Which of these 13 crystals that contain carbon has a density of 9.4 g/cm³, within 0.3 g/cm³? To find out, I calculate the density for one candidate at a time with PBEsol in SIESTA 5.4.2. The mean atomic mass of each candidate is already known and is listed below.

```
candidate,structure,mean atomic mass (u)
Ge4SnPb4C,R3m,125
HfWC2,R-3m,97
Ta2Si3C5,R3m,51
Nb4WC5,R-3m,62
Hf8Al2C3N3,P-3m1,97
Zr2CN,R-3m,52
Ta2Nb2CN2,I-4m2,84
HfC,zinc blende,95
Hf6TiC7,R-3m,86
ZnCO3,R-3c,25
V2AsC,P6_3/mmc,47
SiSnPbC,Pmm2,92
SnGeSiC,Pmn2_1,58
```

In earlier results for crystals that contain carbon, the ones with a higher mean atomic mass were mostly also the ones with a higher density, and that guided the order of the search.

The first calculation, for HfWC2, gave 14.4 g/cm³. The value is too high, so the next choice was Ta2Si3C5, whose mean atomic mass is lower at 51 u. It came out at 7.1 g/cm³. The linear estimate from the last two results is a mean atomic mass of about 65 u. The remaining candidate nearest to that is Nb4WC5, at 62 u, and it gave 9.4 g/cm³. Since that is close enough to 9.4 g/cm³, this crystal is the one the search was meant to find, and the search ends after three runs.